The aim is to find a crystal among 10 crystals that contain magnesium whose effective hole mass is 0.155 mₑ, accurate to 0.030 mₑ. Candidates are run one at a time with vdW-DF-cx in SIESTA. The table below lists the band gap for each candidate, taken from earlier calculations.

\begin{tabular}{lrr}
\hline
candidate & structure & band gap (eV) \\
\hline
Mg2ZnCdSe4 & Cm & 1.50 \\
Mg2Cd3Hg3Se8 & P222 & 0.51 \\
Mg3Zn2CdSe6 & P3m1 & 1.47 \\
MgSnN2 & I-42d & 1.00 \\
Mg2Cd3Hg3Te8 & P222 & 0.58 \\
Mg2Zn5O7 & R3m & 1.23 \\
Mg2Zn3O5 & I-4m2 & 1.51 \\
Mg2Cd3Hg3S8 & P222 & 1.04 \\
MgZn4Se2S3 & R3m & 1.75 \\
MgGeN2 & Pna2\_1 & 2.55 \\
\hline
\end{tabular}

Among crystals that contain magnesium, a larger band gap has mostly gone with a larger effective hole mass in earlier results. We use this to choose the next candidate. We start with MgSnN2, which gives 0.340 mₑ. The result is too high. Choosing a smaller band gap, we take Mg2Cd3Hg3Te8, whose band gap is 0.58 eV, and get 0.141 mₑ. That matches the target of 0.155 mₑ, and the search stops after two runs.